The target was a volume per atom of 42.77 Å³, within 0.05 Å³, for Cs2HI (P4/mbm), to be reached by choosing the biaxial strain in the (001) plane. The calculations were done with r2SCAN in VASP 6.6.1. Runs were possible only at -0.5, 0, +0.5 and +1 %.

The first calculation was done at +1 % and gave 43.81 Å³.

The last value was too high. The next setting, +0.5 %, was taken from the side indicated by the fact that stretching a crystal usually gives it more volume, and the run gave 43.45 Å³.

The straight line through the two latest points met the target at about -0.44 %. At -0.5 %, the nearest available setting, the result was 42.74 Å³.

That value was close enough to 42.77 Å³, and the search stopped there, having taken three runs.